Adjustment of pressure to reach the required elastic constant C11 of Rh (fcc)

The objective was an elastic constant C11 of 639 GPa (tolerance 8 GPa) for Rh (fcc), adjusted through the pressure. Runs were done in UPET 0.3.1 with PET-OMAD-S. Only the settings 0, 5, 10, 15 and 20 GPa were available for runs.

Run one was done at 0 GPa and gave 473 GPa. The initial setting was at one end of the range, and the result was too low. All remaining candidates lay on one side of it. The next run used 10 GPa and gave 573 GPa.

A straight line through the last two runs reached the target at about 16.6 GPa. The nearest available setting was 15 GPa, which gave 609 GPa. A linear estimate from the last two results put the target at about 19.2 GPa. The run was made at 20 GPa, the closest setting, and gave 634 GPa. This satisfied the target value, 639 GPa, within the tolerance. The search was stopped after four runs.